### Pressure as a control parameter for the density of CoSbS3 (P4mm)

This section describes a search for the pressure that brings the density of CoSbS3 (P4mm) to 5.39 g/cm³, with a tolerance of 0.02 g/cm³. All runs use PBEsol in SIESTA. Runs are restricted to the settings 0, 2.5, 5 and 7.5 GPa.

A first calculation at 0 GPa yields 4.93 g/cm³. So far the result is too low. It is known that pressure raises the density. The search is therefore moved to 5 GPa, and 5.26 g/cm³ is obtained. From a linear estimate based on the last two results, the target is expected near 7.0 GPa. The closest setting that can be used is 7.5 GPa, where 5.40 g/cm³ is obtained. With this result inside the tolerance, the search is complete after three runs.